**Finding the strain along [0001] under uniaxial stress that gives AlSb (wurtzite) a chosen minimum direct gap**

This section looks for the strain along [0001] under uniaxial stress that gives AlSb (wurtzite) a minimum direct gap of 1.24 eV, allowing a tolerance of 0.01 eV. The calculations were carried out with r2SCAN+D3(BJ) in GPAW 26.7.0. Only a fixed set of settings was available for the calculations, namely -2.25, -1.5, -0.75 and 0 %, so the answer has to be one of these.

Starting at 0 % gives a value of 1.46 eV. The first run used the setting at one end of the available range, and the value it gave was too high. This meant that only the settings on one side of it were left to try, so the next run used −0.75 %, which gave 1.40 eV. A linear estimate from the last two runs puts the target at roughly −2.75 %, so the next run was at −2.25 %, the closest setting available. It gives 1.24 eV. This is within the tolerance, so the search ended here.